The task is to pick, from 15 crystals that contain scandium, a crystal with a density of 6.96 g/cm³ within 0.10 g/cm³. We calculate the density with PBE in CP2K, one candidate at a time. Below we list the mean atomic mass of all candidates, which is already known.

```
candidate         structure  mean atomic mass (u)
Sc2TaNbO8              Immm                 40.98
ScCu              CsCl type                 54.25
Sc4HgPb               P-6m2                 97.94
Sc2GaN3               P-3m1                 33.61
Sc5Al2N7               C2/m                 26.91
Sc4Te3                 R-3m                 80.37
ScGaBN3                P3m1                 27.92
ScZr2C3              I4/mmm                 43.91
LuScMn2O6             P-3m1                 42.58
YScSi2O7                 C2                 27.46
ScAlBi2                R-3m                122.47
ScAl2Sb3              P-6m2                 77.37
ScInO3     cubic perovskite                 41.55
La2ScAlO6             P-6m2                 44.58
ScCo6AsP3             P-6m2                 51.49
```

In earlier results for crystals that contain scandium, the mean atomic mass and the density mostly rise together, those with a higher mean atomic mass having a higher density. We follow this trend in choosing.

1. The first candidate is YScSi2O7, and its density comes out as 3.67 g/cm³.
2. That falls short, so a crystal with a higher mean atomic mass is next. For ScAlBi2, with a mean atomic mass of 122.47 u, we find 7.38 g/cm³.
3. The result is too high. Following the rule of thumb, we pick Sc4HgPb, which has a lower mean atomic mass of 97.94 u, and obtain 6.99 g/cm³.

This is the crystal that was sought, so the search ends here.